**Finding a crystal with a given ionisation energy among films with (11-20) faces**

Here is a search problem. Which of these 10 films with (11-20) faces has an ionisation energy of 6.61 eV to within 0.04 eV? We answer it with VASP at the LAK level, one candidate after another. The atomic positions and cell shapes were taken from a relaxation with r2SCAN.

From earlier calculations we already know the band gap of every candidate:

\begin{tabular}{lrrr}
\hline
candidate & crystal structure & film & band gap (eV) \\
\hline
PbS(11-20) & P6\_3mc & 8.2 Å & 1.62 \\
AlInSbP(11-20) & P3m1 & 8.5 Å & 1.77 \\
Al5As3P2(11-20) & R3m & 7.9 Å & 1.85 \\
Zn2BeS3(11-20) & P3m1 & 7.3 Å & 3.80 \\
Li2S(11-20) & P6\_3/mmc & 9.7 Å & 3.70 \\
MgBe2As2(11-20) & P-3m1 & 7.5 Å & 1.54 \\
AlSb(11-20) & wurtzite & 4.4 Å & 1.82 \\
CdHgSeS(11-20) & P3m1 & 8.5 Å & 1.67 \\
ZnHgTeSe(11-20) & P3m1 & 4.3 Å & 2.25 \\
MgCdS2(11-20) & R-3m & 15.2 Å & 1.48 \\
\hline
\end{tabular}

This trend holds for films with (11-20) faces in earlier results: a larger band gap mostly comes with a higher ionisation energy. It helps us decide which candidate to try. The first candidate is ZnHgTeSe(11-20). Its ionisation energy comes out as 5.80 eV. This is too low, so a crystal with a larger band gap is chosen next: Li2S(11-20), with a band gap of 3.70 eV. It gives 5.38 eV. Contrary to what we expected, Li2S(11-20) is further from the target. Clearly, more than the band gap matters. Being below the target, the result points to a larger band gap. For Zn2BeS3(11-20) (band gap 3.80 eV), the calculation gave 6.60 eV. This crystal fits the target, and the search is done.